**Which of the sheets that contain molybdenum reaches a target minimum direct gap**

Calculations with LDA, run in Quantum ESPRESSO 7.5, are made one candidate at a time to find which of 10 sheets that contain molybdenum reaches a minimum direct gap of 1.22 eV, within 0.02 eV. For each candidate, the mean nearest-neighbour distance is already available from earlier calculations.

| candidate | form | mean nearest-neighbour distance (Å) |
|---|---|---|
| MoTe2 | turned 180°, Te over Te | 2.70 |
| MoTeSe | turned 180°, Se over Mo | 2.57 |
| WMoSe4 | single layer | 2.50 |
| WMoS4 | single layer | 2.38 |
| MoTeS | single layer | 2.50 |
| Mo2SeS3 | single layer | 2.40 |
| MoS2 | 4 layers | 2.38 |
| MoSe2 | turned 180°, Se over Mo | 2.50 |
| WMoTe4 | single layer | 2.70 |
| MoSeS | single layer | 2.42 |

Earlier results indicate that, for sheets that contain molybdenum, the minimum direct gap is mostly smaller where the mean nearest-neighbour distance is larger. The choice of candidates follows this pattern. For WMoSe4, the first candidate, the calculated minimum direct gap is 1.59 eV. The result lies above the target. The next candidate therefore has a larger mean nearest-neighbour distance: MoTe2, at 2.70 Å, which gives 1.21 eV. This crystal meets the target within the tolerance, which ends the search after two runs.